The aim is to find the biaxial strain in the (001) plane at which the minimum direct gap of Al3In5AsP7 (Cm) reaches 1.215 eV, within 0.006 eV. Calculations with PBEsol in GPAW are used to answer this. Calculations are available only at the settings -3, -1.5, 0, +1.5 and +3 %.

A first calculation at 0 % gives a value of 1.192 eV. The first result falls short of the target. To learn which way the value changes, a second run is made at −3 %, and it yields 1.230 eV.

A linear estimate from the last two results places the target near −1.8 %. The closest setting that can be used is −1.5 %, and it yields 1.216 eV. Since this value is within the tolerance of the target value, no further runs are needed.